The workflow varies the biaxial strain in the (110) plane for Hf3NbO8 (P-4m2). It stops when the calculated strain normal to the plane is within 0.07 % of -0.41 %. All runs use PET-MAD-S 1.6 in UPET. Only the settings -1.6, -0.8, +0.8 and +1.6 % are available for runs.

A first calculation is made at +1.6 %. It returns -0.72 %. The current value is too low. It is known that a crystal that is stretched in a plane usually gets thinner across it. The search therefore moves to -0.8 %, which gives 0.33 %. The last two results define a straight line. This line meets the target at about +0.89 %. The next run uses the nearest setting, +0.8 %, and gives -0.36 %. The target of -0.41 % is reached within the tolerance. The search stops after three runs.